This search goes through 11 crystals that contain vanadium, one at a time, until one shows a formation energy of -2.7540 eV/atom within 0.0400 eV/atom. Method: r2SCAN in VASP 6.6.1.

Known mean nearest-neighbour distance of the candidates, taken from earlier calculations:

| candidate | structure | mean nearest-neighbour distance (Å) |
|---|---|---|
| VAg2PbO4 | P-6m2 | 2.09 |
| VGaSe2 | R-3m | 2.57 |
| TiV2WO8 | P2 | 1.89 |
| NbV4Si3 | I4/mcm | 2.45 |
| VMoN2 | Pmma | 2.10 |
| NbVSi | P3m1 | 2.45 |
| TiV3Co8 | P-4m2 | 2.45 |
| Ta2Nb3V2C7 | R3m | 2.18 |
| ZrVC2 | P4/mmm | 2.21 |
| Ta3VC4 | Pm-3m | 2.20 |
| TaVP2 | C2 | 2.42 |

Guide for the choice: in earlier results for crystals that contain vanadium, mean nearest-neighbour distance and formation energy mostly rise together, a larger mean nearest-neighbour distance with a higher formation energy.

1. First candidate: NbVSi, with a formation energy of 0.0320 eV/atom.
2. The value lies above the target. A smaller mean nearest-neighbour distance is called for, and TiV2WO8, at 1.89 Å, gives -2.7475 eV/atom.

Close enough to -2.7540 eV/atom, so this crystal is the one looked for.